**Adjusting the biaxial strain in the (001) plane to set the in-plane stress of FeCoB2 (P2_1/m)**

The aim was to find the biaxial strain in the (001) plane that brings the in-plane stress of FeCoB2 (P2_1/m) to -7.07 GPa, within a tolerance of 0.70 GPa, on the basis of PET-OMat-S calculations carried out in UPET. Runs can be carried out only at -1.6, -0.8, +0.8 and +1.6 %, with no intermediate settings.

The first run, at +0.8 %, gives 3.69 GPa.

It is known that more stretching needs more tensile stress. As the value reached so far is too high, the search moves to the side this points to, where -0.8 % gives -3.74 GPa.

According to a linear estimate from the last two runs, the target is reached at about -1.52 %. At -1.6 %, the closest available setting, we find -7.56 GPa.

Since this is within the tolerance, the search is complete after three runs.